The target is a maximum zone-centre phonon frequency without LO shift of 342 cm⁻¹, within 10 cm⁻¹, among 13 crystals of two elements. We evaluate the candidates singly with PET-OMat-S+D3(BJ) in UPET. Earlier calculations give the volume per atom of each candidate, as the table lists.

```
candidate	structure	volume per atom (Å³)
Sn3N4	P31c	17.0
HfSe2	CdI2 type	24.3
Fe2Si3	P-4c2	11.6
Mg3P2	P-3m1	18.7
SiSe2	P3_121	24.5
SnC	zinc blende	16.0
In2S3	Cmc2_1	23.7
ScCl3	R-3	25.8
AlS	P6_3/mmc	21.2
CdSe	wurtzite	28.7
GaTe	P-6m2	29.8
RbBr	rock salt	40.9
GaAs	wurtzite	23.0
```

Among crystals of two elements, a larger volume per atom mostly goes with a lower maximum zone-centre phonon frequency without LO shift, according to earlier results. The search uses this to pick the next candidate.

AlS comes first and gives 498 cm⁻¹. Too high. The next candidate, CdSe, has a larger volume per atom (28.7 Å³) and yields 186 cm⁻¹. From a linear estimate, the target lies at a volume per atom of about 24.9 Å³. Among the candidates left, SiSe2 is closest with 24.5 Å³, giving 432 cm⁻¹. A linear estimate from the last two results suggests a volume per atom of about 26.0 Å³. Among those left, ScCl3 is closest with 25.8 Å³. Its result is 349 cm⁻¹. The calculation on ScCl3 gives 349 cm⁻¹, which meets the target of 342 cm⁻¹. The search ends after four runs.